# Finding the biaxial strain in the (0001) plane that gives CaMg2Sb2 (P-3m1) a chosen minimum direct gap

For CaMg2Sb2 (P-3m1), the question is which biaxial strain in the (0001) plane brings the minimum direct gap to 2.64 eV within 0.02 eV. Calculations with PBE0@PBE in GPAW 26.7.0 were used to find out. All structures had first been relaxed with PBEsol, and these relaxed structures were then used for the calculations. Only a fixed set of settings was available for the calculations, namely -1.5, -1, -0.5 and 0 %, so the answer has to be one of these.

Starting at -0.5 % gives a value of 2.74 eV.

As the value is too high and the right direction is not yet known, the next run was at -1 %. It gives 2.86 eV.

A linear estimate from the last two runs puts the target at roughly -0.08 %, so the next run was at 0 %, the closest setting available. It gives 2.63 eV.

Since this is within the tolerance, the search stopped at this point, having taken three runs.